**Determination of the pressure at which Ni3PtSi4 (Pm) attains a prescribed density**

The pressure at which the density of Ni3PtSi4 (Pm) attains 7.898 g/cm³, to within 0.020 g/cm³, is to be determined. For this purpose, calculations are carried out with PBE using GPAW 26.7.0. The settings open to calculation are restricted to 0, 2.5, 5 and 7.5 GPa.

A value of 7.787 g/cm³ results from the first run, at 2.5 GPa. The value obtained so far is too low. Since pressure raises the density, the next run is made at 7.5 GPa, which gives 7.993 g/cm³. From a straight line through the two most recent results, the target is expected at about 5.2 GPa. At 5 GPa, the closest setting available, 7.893 g/cm³ is obtained. With 7.893 g/cm³ at 5 GPa, the target is met, and no further runs are needed.